Which of 13 films with (100) faces has a band gap of 1.7 eV, within 0.1 eV? We calculate the band gap one candidate at a time with LDA in GPAW 26.7.0. The following table collects the mean nearest-neighbour distance of the candidates from earlier calculations.

```
candidate        crystal structure                     film  mean nearest-neighbour distance (Å)
TaNb2W3(100)                     –  10 Å, Ta at the surface                                2.668
In3SbAsP(100)                 Imm2                    6.5 Å                                2.598
GaTlSe2(100)                I4/mcm                   11.7 Å                                2.606
HfSnO4(100)                   Cmmm                   10.1 Å                                1.999
Ga3Sb2As(100)                I-4m2                    4.2 Å                                2.491
MnGaSn(100)                 P4/nmm                   10.1 Å                                2.509
NbMoAs2(100)                  Imm2                    5.0 Å                                2.483
GeO2(100)                   rutile                    6.6 Å                                1.840
MgZnF4(100)                   Cmmm                    9.7 Å                                1.938
Li2LuCl5(100)                 I4/m                   12.1 Å                                2.340
Ga2S3(100)                    Imm2                    3.6 Å                                2.198
Na2AlTlSi2(100)                  –   8 Å, Tl at the surface                                2.699
MoSiGe(100)                 Pmn2_1                    8.4 Å                                2.494
```

Among films with (100) faces, a larger mean nearest-neighbour distance mostly goes with a smaller band gap, according to earlier results. The search uses this to pick candidates.

1. The first candidate is MgZnF4(100), and its band gap comes out at 4.2 eV.
2. The last value lies above the target, so the next candidate needs a larger mean nearest-neighbour distance. We choose MnGaSn(100) (2.509 Å), which gives 0.0 eV.
3. The linear estimate through the last two points is a mean nearest-neighbour distance of 2.278 Å. The nearest candidate still open is Li2LuCl5(100), with 2.340 Å. The result is 3.2 eV.
4. A linear estimate from the last two results suggests a mean nearest-neighbour distance of roughly 2.419 Å. The closest remaining candidate is NbMoAs2(100), with 2.483 Å, whose calculation yielded 0.0 eV.

With four runs complete, we find no crystal that meets the goal of 1.7 eV. The data and the guiding rule call for a mean nearest-neighbour distance from 2.340 Å to 2.483 Å, and no untried candidate lies in that window. The closest we get is 3.2 eV, for Li2LuCl5(100).